The task: find which of 13 crystals that contain aluminium reaches a formation energy of -2.261 eV/atom, within 0.090 eV/atom, calculating one candidate at a time with MACE-MPA-0 in MACE 0.3.16. The volume per atom of the candidates, taken from earlier calculations, is listed below.

```
candidate,structure,volume per atom (Å³)
Al8Co2NiPt,P422,14.52
YSc3Al2O9,P3m1,10.96
TiAl,P4/mmm,16.15
ZnAl2Ga2CdO8,Imm2,10.82
Ti3Al2Co2,C2/m,14.28
Al3GaSb4,P3m1,29.89
AlGaCu2O4,P-31m,10.87
AlCuSn2O6,Pmm2,12.03
AlInSb2N4,P3m1,16.54
MnAlCoSi,F-43m,11.18
Al2Ir,I4/mmm,14.32
Al3InAg2,Fmm2,19.20
Ti3Al2Mo,P-3m1,15.83
```

Among crystals that contain aluminium, a larger volume per atom mostly goes with a higher formation energy, according to earlier results. The search uses this.

The first candidate is MnAlCoSi, with a formation energy of -0.447 eV/atom. The value is too high, so ZnAl2Ga2CdO8 is tried next for its smaller volume per atom of 10.82 Å³. It gives -2.254 eV/atom. Being close enough to -2.261 eV/atom, this crystal ends the search.